## Finding the strain along [100] under uniaxial stress at which ZrTiGe2 (Amm2) reaches a target mean nearest-neighbour distance

The aim of this numerical experiment is to find the strain along [100] under uniaxial stress at which the mean nearest-neighbour distance of ZrTiGe2 (Amm2) reaches 2.670 Å, within 0.001 Å, using PBE calculations in GPAW. The setup permits computations at -1.5, -0.75, 0, +0.75 and +1.5 %, and no further settings are included in the series.

A first calculation at −0.75 % gives a value of 2.665 Å.

As the current result is too low and stretching a crystal usually moves its atoms apart, the search continues on the side this indicates, with 0 %. That run gives 2.670 Å.

That is close enough to the target, so the search stops at this point, having taken two runs.